Films that contain phosphorus screened for a target surface energy

We search 9 films that contain phosphorus for one whose surface energy equals 0.899 J/m² within 0.020 J/m². Each candidate requires a calculation with LDA, carried out in SIESTA. The table below lists the mean nearest-neighbour distance of every candidate, taken from earlier calculations.

```
candidate       crystal structure    film  mean nearest-neighbour distance (Å)
Ba2PCl(11-20)                R-3m   4.6 Å                                 2.94
Ga3As2P(11-20)               P3m1   5.9 Å                                 2.39
AlP(11-20)              NiAs type  10.7 Å                                 2.43
Ca4SbPO(100)                 I4mm   6.8 Å                                 2.49
NaSnP(11-20)               P6_3mc   7.7 Å                                 2.63
BaNiAgP2(100)               I-4m2   8.2 Å                                 2.45
InP(10-10)               wurtzite  10.9 Å                                 2.50
VP(11-20)               NiAs type  11.0 Å                                 2.31
Na3P(0001)               P6_3/mmc  13.2 Å                                 2.83
```

Since earlier results for films that contain phosphorus show that a larger mean nearest-neighbour distance mostly comes with a lower surface energy, the candidates are chosen with this in mind.

The search opens with NaSnP(11-20). Its surface energy is 0.702 J/m². Too low. We move to a smaller mean nearest-neighbour distance and take InP(10-10), whose mean nearest-neighbour distance is 2.50 Å. The result is 0.703 J/m². The value is below the target, which points to a smaller mean nearest-neighbour distance. Accordingly, BaNiAgP2(100) (mean nearest-neighbour distance 2.45 Å) is calculated and gives 0.908 J/m². This agrees with the target of 0.899 J/m² within the tolerance, which identifies the crystal sought after three runs.